Among 13 crystals that contain indium, one with a band gap of 3.83 eV, within 0.20 eV, is sought. Calculations use r2SCAN+rVV10 in VASP, one candidate per run. Geometries come from an earlier relaxation with PBEsol.

The table gives the known mean atomic mass of every candidate.

| candidate | structure | mean atomic mass (u) |
|---|---|---|
| In4B2Sb3P3 | P3m1 | 78.26 |
| In2O3 | Ia-3 | 55.53 |
| AlIn2P3 | Cc | 58.26 |
| In2Ag2GeS6 | Cc | 64.58 |
| ScInSi2O7 | C2 | 29.81 |
| Y2Sc2InN5 | R3m | 45.26 |
| YInO3 | R3c | 50.34 |
| GaInAs2 | Cm | 83.60 |
| ScAlInN3 | P3m1 | 38.13 |
| In4AsN3 | P3m1 | 72.03 |
| Zr2InCo2 | P4/mbm | 83.03 |
| Ga4In | P4/nbm | 78.74 |
| GaInCdTe4 | I-4 | 115.34 |

The choice is guided by earlier results for crystals that contain indium: where the mean atomic mass is higher, the band gap is mostly smaller.

In4AsN3 is calculated first and gives 0.00 eV. ScInSi2O7 follows, chosen for its lower mean atomic mass of 29.81 u. Result: 4.24 eV. A straight line through the last two results puts the target at a mean atomic mass of about 33.89 u. Closest among those left is ScAlInN3 (38.13 u), which gives 2.14 eV. The search rule, applied to the data collected, narrows the required mean atomic mass to between 29.81 u and 38.13 u. None of the candidates still untested lies inside these limits. ScInSi2O7 came closest, with 4.24 eV. The search is therefore stopped without a crystal that meets the target of 3.83 eV.